Using MS2 in VASP 6.6.1, we calculate the mean nearest-neighbour distance of 9 crystals that contain bismuth one by one until a value of 2.6522 Å, within 0.0300 Å, is found.

The known values of the mean atomic mass for all candidates are collected in the table below.

| candidate | structure | mean atomic mass (u) |
|---|---|---|
| AgBiTe2 | R-3m | 143.0 |
| PtBi | NiAs type | 202.0 |
| CsBiS2 | R-3m | 101.5 |
| Y4BiAsO4 | C2/m | 70.4 |
| Ba2PbBiO6 | C2/m | 78.7 |
| Li2PbBiP | P4mm | 92.2 |
| Cs2AgBiCl6 | Fm-3m | 79.5 |
| BaLiBi | P6_3/mmc | 117.8 |
| NbPb2BiO6 | Pmm2 | 81.2 |

The search is guided by a trend seen in earlier results for crystals that contain bismuth, namely that those with a higher mean atomic mass mostly also have a larger mean nearest-neighbour distance. Our first calculation is for CsBiS2, and the result is 3.0133 Å. The result lies above the target, and we therefore turn to a crystal with a lower mean atomic mass: Y4BiAsO4, whose mean atomic mass is 70.4 u. It gives 2.4388 Å. Drawing a straight line through the last two results, we expect the target near a mean atomic mass of 82.0 u. The closest remaining candidate is NbPb2BiO6 (81.2 u), which yields 2.0889 Å. Contrary to the rule of thumb, NbPb2BiO6 takes us further from the target. The mean atomic mass evidently does not decide the matter alone, and we continue. Since the value is too low, we choose Li2PbBiP, which has a higher mean atomic mass of 92.2 u. The calculation yields 2.6553 Å. After four runs, Li2PbBiP gives 2.6553 Å, close enough to 2.6522 Å to end the search.